Our target is a longitudinal speed of sound of 5.0 km/s for Cd3Se2S (Cmc2_1), with a tolerance of 0.1 km/s. The setting we vary is the share of Cd replaced by Mg, and each run uses MACE-MPA-0 in MACE 0.3.16. Only the settings 33.3, 66.7, 83.3 and 100 % can be used for runs.

The first run, at 66.7 %, gives 4.3 km/s. The value is too low. With only one run we cannot tell the direction, so we try 83.3 % next and get 4.7 km/s. Drawing a straight line through the last two results, we expect the target near 96 %. We run the closest available setting, 100 %, and get 5.0 km/s. With that, the target is reached within the tolerance and the workflow stops.